The maximum zone-centre phonon frequency without LO shift of 10 crystals of space group P4/mmm that contain tin is calculated one candidate at a time, with r2SCAN in the unnamed plane-wave code, until one reaches 200.39 cm⁻¹ within 20.00 cm⁻¹. Earlier calculations give the mean nearest-neighbour distance for each candidate, as follows.

```
candidate    mean nearest-neighbour distance (Å)
AgPd2Sn                                   2.8022
Ba4Zr3SnO12                               2.2574
ZnCdSn2O4                                 2.3846
BaCaSn2O6                                 2.1909
ZnSnPF                                    2.3501
Sn2TeS                                    3.0625
SrCaSn2O6                                 2.1808
CaSn2PbO6                                 2.1816
Ba3ZrSn2O9                                2.2396
CaZr2SnO6                                 2.2253
```

The choice is guided by earlier results for crystals of space group P4/mmm that contain tin: a larger mean nearest-neighbour distance usually comes with a lower maximum zone-centre phonon frequency without LO shift.

Ba4Zr3SnO12 is calculated first and gives 721.26 cm⁻¹. This is too high, so the next candidate has a larger mean nearest-neighbour distance: AgPd2Sn, with 2.8022 Å. It gives 186.54 cm⁻¹. This meets the target within the tolerance, so the search ends here with this crystal.